**Which of the crystals that contain caesium has the band gap I was after**

Here the goal is a band gap of 4.544 eV, to within 0.200 eV, among 10 crystals that contain caesium. I did the calculations one by one with PBE+D3 in PySCF. The structures were relaxed beforehand with PBEsol, not with the method used for these values. The mean atomic mass is already known for every candidate, as listed below.

| candidate | structure | mean atomic mass (u) |
|---|---|---|
| CsPbI3 | cubic perovskite | 144.16 |
| CsK3Br4 | Pm-3m | 71.23 |
| CsBr | rock salt | 106.41 |
| Cs2SnI6 | Fm-3m | 127.33 |
| Cs3KBr4 | Pm-3m | 94.68 |
| CsSnI2Br | P4/mmm | 117.06 |
| CsPbBr3 | I4/mcm | 115.96 |
| CsKBr2 | P4/mmm | 82.95 |
| CsPbCl3 | cubic perovskite | 89.29 |
| CsPbF3 | cubic perovskite | 79.42 |

Among crystals that contain caesium, a higher mean atomic mass has mostly gone with a smaller band gap in earlier results. I relied on that when picking candidates.

1. The first candidate is CsPbI3, and its band gap comes out as 1.201 eV.
2. To bring the value up, Cs3KBr4 is chosen for its lower mean atomic mass (94.68 u). Result: 4.390 eV.

So this crystal is the answer, after two runs.